## Finding the pressure that gives Sr2ZrSnO6 (P4/mmm) a chosen lattice parameter a

For Sr2ZrSnO6 (P4/mmm), we search for the pressure that brings the lattice parameter a to 5.647 Å, accepting any result within 0.006 Å. All runs use PBEsol in GPAW 26.7.0. Runs are available at 0, 3, 6, 9 and 12 GPa and at no other settings.

The first run, at 3 GPa, gives 5.735 Å. The value obtained so far is too high. Since pressure usually shortens the lattice parameters, the next run uses 9 GPa, which gives 5.675 Å. The linear estimate from the last two runs is about 11.8 GPa. The nearest setting we can use is 12 GPa, and it gives 5.648 Å. With this result inside the tolerance, we stop after three runs.